At which pressure does the lattice parameter c of CdPbS2 (P3m1) come to 7.736 Å, within 0.006 Å? This question is addressed by PBE calculations performed with CP2K. Runs are available exclusively at 0, 1, 2, 3 and 4 GPa, and no intermediate settings were examined.

Starting at 3 GPa, we obtain 7.750 Å. The result to date is too high. It is established that pressure usually shortens the lattice parameters, so the search continues with 4 GPa, for which a value of 7.736 Å is obtained. Agreement with 7.736 Å is thus achieved within the tolerance, concluding the search after two runs.